Which of 12 crystals of three elements has a volume per atom of 21.583 Å³, within 0.800 Å³? The volume per atom is calculated with PBEsol in VASP 6.6.1, one candidate at a time.

The mean atomic mass of each candidate is already known:

| candidate | structure | mean atomic mass (u) |
|---|---|---|
| ZnHgS2 | P6_3mc | 83 |
| Sc3Ag2Ir | P-3m1 | 90 |
| SiSn2Pb | P-4m2 | 118 |
| CaMo6S8 | R-3 | 58 |
| Fe2NiPd | P3m1 | 69 |
| SrEuGe4 | I-4m2 | 88 |
| ZnSnSe2 | Pm | 86 |
| SbSI | P2_1/m | 94 |
| InWAs3 | R-3c | 105 |
| In5Au2Sb7 | R3m | 130 |
| TiGe3O8 | P2 | 33 |
| ZnCu3S4 | P-43m | 48 |

Earlier results for crystals of three elements show that a higher mean atomic mass mostly goes with a larger volume per atom. This guides the choice among the candidates. ZnSnSe2 comes first and gives 25.703 Å³. Too high. Next is Fe2NiPd, whose mean atomic mass is lower at 69 u, giving 12.117 Å³. By a straight line through the last two results, the target lies at a mean atomic mass of about 81 u. ZnHgS2 (83 u) is nearest and yields 22.207 Å³. ZnHgS2 gives 22.207 Å³, which meets the target of 21.583 Å³, after three runs.